The search is for a crystal among 13 crystals of four elements whose formation energy is -1.370 eV/atom, within 0.060 eV/atom. Candidates are calculated one at a time with PBEsol in VASP. For each candidate the mean nearest-neighbour distance is already known from earlier work of this kind and appears in the table that follows.

| candidate | structure | mean nearest-neighbour distance (Å) |
|---|---|---|
| MgZnCd2O4 | P-4m2 | 2.037 |
| Cd2Cu2SeS3 | Cm | 2.325 |
| GaIn2BP4 | Pm | 2.214 |
| PdIr2RuGe4 | Pm | 2.474 |
| RbTiCuN2 | P-4m2 | 2.189 |
| TiTa2Co8W | P3m1 | 2.446 |
| Cu2HgGeTe4 | I-42m | 2.589 |
| Cu2HgSiSe4 | I-42m | 2.379 |
| SrTi2SnO6 | Amm2 | 1.979 |
| Al3BSbAs3 | Ima2 | 2.293 |
| ZrNb3WC5 | R3m | 2.216 |
| ScTaGe2Te2 | P4mm | 2.807 |
| Sc4AlBN6 | P3m1 | 1.912 |

For crystals of four elements, previous results indicate that the formation energy is mostly higher where the mean nearest-neighbour distance is larger. The search uses this to select candidates. First, Cu2HgGeTe4 is calculated. Its formation energy comes out as -0.087 eV/atom. This is too high, so a crystal with a smaller mean nearest-neighbour distance comes next: GaIn2BP4, with a mean nearest-neighbour distance of 2.214 Å. It gives -0.094 eV/atom. The result is too high. The next candidate therefore has a smaller mean nearest-neighbour distance: Sc4AlBN6, at 1.912 Å, which gives -1.360 eV/atom. This crystal is therefore the one sought, and the search ends.